One at a time, 9 crystals that contain calcium are calculated with PBEsol in the unnamed plane-wave code until one gives a refractive index of 1.983 within 0.030. From earlier calculations, the minimum direct gap of every candidate is already known and is given in the following table.

| candidate | minimum direct gap (eV) |
|---|---|
| CaMg2ZnCd2S6 (Cm) | 2.07 |
| CaTeO4 (Cmcm) | 2.51 |
| CaC2 (C2/m) | 2.58 |
| CaLa2S4 (I-42d) | 2.03 |
| CaAl2Te4 (P-42m) | 1.43 |
| Ca2ClF3 (R3m) | 5.96 |
| CaMg2Hg3O6 (C2/m) | 2.32 |
| CaMgC4 (Cmmm) | 2.48 |
| CaBr2 (Pnnm) | 4.51 |

Within crystals that contain calcium, previous results link a larger minimum direct gap mostly to a lower refractive index. The next candidate is chosen with this in mind. We begin with CaMg2Hg3O6, obtaining 2.217. Since the value is too high, CaTeO4 is tried next, having a larger minimum direct gap of 2.51 eV. It yields 1.863. Next is CaMgC4, whose minimum direct gap of 2.48 eV is smaller. Its result is 2.000. Since this agrees with the target of 1.983, the search ends with this crystal.